Matching a required minimum direct gap within a set of crystals that contain sodium

One candidate at a time, r2SCAN+D4 calculations in VASP give the minimum direct gap of 11 crystals that contain sodium, until one reaches 3.811 eV within 0.200 eV. Values of the volume per atom, known from earlier calculations, are available for every candidate:

```
candidate      structure  volume per atom (Å³)
NaMgP             P4/nmm                 20.92
Na2Se       antifluorite                 25.76
NaInBr4             P3m1                 27.55
Na3TeF             Pm-3m                 20.06
NaInCl4             P3m1                 24.37
NaCl           rock salt                 21.41
NaF            rock salt                 11.88
NaHO              P4/nmm                 10.06
BaNaLaTeO6         F-43m                 13.51
NaHO                Cmcm                 10.19
NaBr           rock salt                 25.56
```

The choice of candidate follows a trend from earlier results for crystals that contain sodium: where the volume per atom is larger, the minimum direct gap is mostly smaller.

Calculation of NaInCl4 comes first and gives 0.829 eV. The result is too low, so the next candidate has a smaller volume per atom: BaNaLaTeO6, with 13.51 Å³. It gives 3.704 eV. With this value inside the tolerance, the crystal is the one sought, and the workflow finishes after two runs.